## Finding the share of Zn replaced by Hg at which ZnTe (P6_422) reaches a given distance to the site's neighbours

For ZnTe (P6_422), a distance to the site's neighbours of 2.6987 Å is wanted, with a tolerance of 0.0100 Å. The share of Zn replaced by Hg is changed from run to run, and the distance to the site's neighbours is calculated each time with HSE06 in the unnamed plane-wave code. The choice of settings is limited, since a run can be set up only at 0, 3.7, 8.33 and 16.67 %.

At 3.7 %, the first run gives 2.8329 Å. Here the result lies too high. To find out which way to go, a second run is needed, and it is made at 0 %. A value of 2.6983 Å is obtained. This is within the tolerance, so the search is complete. When the results of the runs are interpolated, a setting of about 0.01 % is found for exactly 2.6987 Å.